Among 9 crystals that contain tantalum, the aim was a formation energy of -0.965 eV/atom to within 0.040 eV/atom. Each candidate was calculated in turn with PET-OMat-S in UPET. Values of mean nearest-neighbour distance for all candidates were already available from earlier calculations:

| candidate | structure | mean nearest-neighbour distance (Å) |
|---|---|---|
| Ca2LaTaN4 | I-4m2 | 2.2695 |
| TiTaNb2Rh4 | Amm2 | 2.6723 |
| TaRu6W | P4/mmm | 2.7194 |
| TaNbP2 | P1 | 2.5380 |
| TaNbCoRu5 | Pmm2 | 2.7030 |
| Ta4N5 | I4/m | 2.1235 |
| TaVB2 | R-3m | 2.1982 |
| Ti3TaSi4Ge4 | C2 | 2.5680 |
| Hf5Ta3Si8 | Pmm2 | 2.6591 |

Among crystals that contain tantalum, earlier results had shown that the formation energy was mostly higher where the mean nearest-neighbour distance was larger. We used this to pick candidates.

The formation energy of Hf5Ta3Si8, the first candidate, was -0.362 eV/atom.

Too high: the next choice was Ca2LaTaN4, whose mean nearest-neighbour distance was smaller at 2.2695 Å. The result was -1.165 eV/atom.

Since the result was too low, we chose TaNbP2, with a larger mean nearest-neighbour distance of 2.5380 Å. It gave -0.954 eV/atom.

This was the crystal being looked for, and the search ended there.